A target density of states near the Fermi level among films that contain lutetium

Among 13 films that contain lutetium, we seek one with a density of states near the Fermi level of 0.699 states/eV per atom, allowing a deviation of 0.050 states/eV per atom. Each candidate is calculated separately with r2SCAN, using the unnamed code.

For each candidate, the mean nearest-neighbour distance is already available from earlier calculations and is collected in the table that follows.

```
candidate          crystal structure                     film  mean nearest-neighbour distance (Å)
LaLu(11-20)                        –  11 Å, La at the surface                                3.412
Th3LuSi2Ge2(010)                   –  12 Å, Lu at the surface                                2.846
LuZrS2(001)                        –  11 Å, Zr at the surface                                2.641
LuYS2(001)                         –   11 Å, Y at the surface                                2.685
LuScS2(001)                        –  11 Å, Sc at the surface                                2.606
ThLuAl6(11-20)                 P-6m2                    6.3 Å                                2.803
LuS(001)                           –  11 Å, Lu at the surface                                2.658
LuNi2Ge2(100)                 I4/mmm                    6.0 Å                                2.408
Ba2LuCu3O6(101)               P4/mmm                    7.2 Å                                2.013
Lu4Zn2CuIr(10-10)               R-3m                    4.1 Å                                2.726
CaLa2Lu3(11-20)                    –  11 Å, Ca at the surface                                3.387
LuRu2Si2(100)                 I4/mmm                    6.2 Å                                2.481
La2Lu3Sc(11-20)                    –  11 Å, Sc at the surface                                3.420
```

The choice of candidates followed a trend seen in earlier results for films that contain lutetium, where a larger mean nearest-neighbour distance mostly comes with a higher density of states near the Fermi level. Calculating LuS(001) first yields a density of states near the Fermi level of 0.426 states/eV per atom. The value falls short, so Th3LuSi2Ge2(010) is calculated next, as its mean nearest-neighbour distance of 2.846 Å is larger. This gives 0.710 states/eV per atom. At 0.710 states/eV per atom, the result for Th3LuSi2Ge2(010) is close enough to 0.699 states/eV per atom, and the search stops after two runs.